The biaxial strain in the (0001) plane at which the density of Zn2Cd2HgS5 (R3m) equals 4.93 g/cm³, to within 0.01 g/cm³, is found by calculations in VASP with PBE. The calculations are restricted to the settings 0, +1, +2 and +3 %.

At 0 %, the first run yields 5.00 g/cm³. The value so far is too high. Since stretching a crystal usually lowers its density, the next run uses +2 %. It gives 4.87 g/cm³. A straight line through the last two runs reaches the target at about +1.1 %. The nearest available setting is +1 %, which gives 4.93 g/cm³. The deviation from the target 4.93 g/cm³ is within the tolerance. The search ends here.